Which biaxial strain in the (001) plane brings the volume per atom of C (diamond) to 5.54 Å³, give or take 0.01 Å³? The answer comes from PBEsol calculations in Quantum ESPRESSO 7.5. At present, the runs are limited to -2.25, -1.5, -0.75 and 0 %.

First, at 0 %: 5.61 Å³.
It is known that stretching a crystal usually gives it more volume. With the current value too high, the next setting is -0.75 %, and it gives 5.54 Å³.
Since this lies within the tolerance of the target, no further runs are needed.